The goal is a band gap of 1.147 eV for Mg4ZnSnO6 (P2/m), within 0.010 eV. We vary the pressure and calculate each setting with mBJ in VASP. All structures come from a prior relaxation with PBEsol. We pick the answer from 0, 2, 4 and 6 GPa, because those are the only settings we can run.

We begin with 6 GPa, which gives 1.072 eV. We begin at the edge of the range and get a value that is too low. This leaves one direction open, so we continue with 2 GPa and obtain 1.220 eV. Fitting a straight line to the last two runs puts the target near 4.0 GPa. We take 4 GPa, the closest setting, which yields 1.145 eV. This meets the target of 1.147 eV within the tolerance, which ends the search after three runs.